Selection of a crystal with a specified substitution energy from silver-doped crystals

It was to be determined which of 9 silver-doped crystals has a substitution energy of 0.8 eV within 0.1 eV. Candidates were calculated one after the other using VASP at the PBEsol level.

From earlier calculations, the following values of distance to the site's neighbours are available for the candidates.

| candidate | crystal structure | defect | mean distance to neighbours (Å) |
|---|---|---|---|
| PdTe | NiAs type | Ag-doped, cell of 32 atoms | 2.851 |
| PtS | P4_2/mmc | Ag-doped, cell of 32 atoms | 2.418 |
| InPd | CsCl type | Ag-doped, cell of 32 atoms | 2.869 |
| MgZn4BeSe6 | P3m1 | Ag-doped, cell of 36 atoms | 2.546 |
| HfSiO4 | F-43m | Ag-doped, cell of 24 atoms | 1.935 |
| TiAl3Cu | P3m1 | Ag-doped, cell of 30 atoms | 2.735 |
| NaF | rock salt | Ag-doped, cell of 32 atoms | 2.409 |
| LiMg7 | P-6m2 | Ag-doped, cell of 24 atoms | 3.056 |
| In3Au2Sb | R3m | Ag-doped, cell of 24 atoms | 2.876 |

Earlier results for silver-doped crystals show that those with a larger distance to the site's neighbours mostly have a lower substitution energy. This is used to guide the choice of candidates.

The search was started with Ag-doped HfSiO4. Its substitution energy was found to be 12.1 eV. Since the last result was too high, a candidate with a larger distance to the site's neighbours was taken. For Ag-doped In3Au2Sb (2.876 Å), 0.5 eV was obtained. A linear estimate from the last two results indicated a distance to the site's neighbours of about 2.852 Å. The nearest remaining candidate, Ag-doped PdTe (2.851 Å), yielded 0.8 eV. This crystal meets the tolerance and is recorded as the result of the search, which required three runs.